Here the pressure is varied until the lattice parameter b of Ba2ZrTiO6 (Pmm2) comes to 8.0389 Å, allowing 0.0070 Å either way. Each run is an r2SCAN+D3(BJ)-ATM calculation in the unnamed plane-wave code. Only the following settings can be run: 0, 3, 6, 9 and 12 GPa.

I started at 0 GPa, which gives 8.1184 Å.

Here it helps to recall that pressure usually shortens the lattice parameters. The value is currently too high, so the next run uses 6 GPa and gives 8.0396 Å.

This result is close enough to 8.0389 Å, and the search ends after two runs.